Picking one of the crystals of space group R3 by its band gap

Using PBE in GPAW, I went through 13 crystals of space group R3 one at a time to find one with a band gap of 3.299 eV, allowing 0.100 eV. I used structures that had been relaxed beforehand with PBEsol.

The mean atomic mass of each candidate was already known and is listed below.

```
candidate   mean atomic mass (u)
Al4Ni3Pt                      60
AlIn3O6                       47
LaSc2RuO6                     43
Li2BiAsO6                     39
Ga5InAs6                      76
Ga5InP6                       54
Fe3RuSn4                      93
Pd4Si3Ge                      73
YAl3O6                        27
InFe3O6                       38
Hf3Nb3SnSb                   132
YAlGa2O6                      35
Ga5InSb6                      99
```

Earlier results for crystals of space group R3 showed that those with a higher mean atomic mass mostly had a smaller band gap, so I used that to guide the choice. The first candidate was Ga5InAs6, and its band gap came out as 0.289 eV. The result was below the target, so the next candidate needed a lower mean atomic mass. I chose YAl3O6 (27 u), which gave 5.117 eV. Since the value was too high, I went for Al4Ni3Pt, with a higher mean atomic mass of 60 u. It came out at 0.000 eV. A straight line through the last two results put the target at a mean atomic mass of about 39 u. Of the crystals left, Li2BiAsO6 came nearest (39 u), and it gave 1.793 eV. Since the value was too low, I went for YAlGa2O6, with a lower mean atomic mass of 35 u. It came out at 3.326 eV. The result was within the tolerance, so the search among the crystals ended here after five runs.